At which share of Al replaced by Pd does the maximum zone-centre vibration frequency of Al8Co (I4/mmm) reach 342.2 cm⁻¹, within 8.0 cm⁻¹? We answer this with MACE-MPA-0 calculations in MACE 0.3.16. Calculations can be done at 37.5, 50, 75 and 100 % only.

We start at 75 %. The result is 273.6 cm⁻¹. This lies below the target. A second setting, 37.5 %, is tried to find the direction. The result is 341.6 cm⁻¹. This lies within the tolerance. The search stops here, after two runs.